Calculations with PBE in GPAW 26.7.0, one candidate at a time, are to find which of 12 crystals of space group Cm has a density of 6.294 g/cm³ within 0.080 g/cm³. The table gives the known mean atomic mass of each candidate.

<table>
<tr><th>candidate</th><th>mean atomic mass (u)</th></tr>
<tr><td>Ga5BAs6</td><td>67.4</td></tr>
<tr><td>Cd5Hg3Te8</td><td>136.5</td></tr>
<tr><td>InCd2SbS4Br2</td><td>74.9</td></tr>
<tr><td>In4TeSe2S</td><td>97.1</td></tr>
<tr><td>Au2As2TeSe2S3</td><td>92.6</td></tr>
<tr><td>Si10SnC</td><td>34.3</td></tr>
<tr><td>MgCd5O6</td><td>56.9</td></tr>
<tr><td>Na2Pt4Se3S3</td><td>96.6</td></tr>
<tr><td>Cd2TeSe</td><td>107.8</td></tr>
<tr><td>Ge11Sn</td><td>76.5</td></tr>
<tr><td>Si2Ge5Sn5</td><td>84.4</td></tr>
<tr><td>Be6TeSe5</td><td>48.0</td></tr>
</table>

Earlier results for crystals of space group Cm show that those with a higher mean atomic mass mostly have a higher density. The choice of candidate follows this rule. First, Si2Ge5Sn5 is calculated, giving 5.001 g/cm³. The result is too low, which points to a higher mean atomic mass. The next candidate is therefore Cd5Hg3Te8, with a mean atomic mass of 136.5 u, and it gives 6.265 g/cm³. This crystal matches the target, and the search ends here.